### Finding the biaxial strain in its plane that gives PtSeS (single layer) the wanted band gap

Question: which biaxial strain in its plane brings the band gap of PtSeS (single layer) to 1.361 eV, within 0.020 eV? We use PBEsol calculations in VASP 6.6.1 to find out. You can run the calculation at 0, +1.2, +2.4 and +4.8 %, but at no other setting.

First we calculate at 0 %. This gives 1.514 eV.

The first setting was at the edge of the range. Its result is too high. The remaining settings all lie on one side of it. Next comes +2.4 %, which gives 1.375 eV. We are close enough to 1.361 eV now, so we stop. In total we made two runs.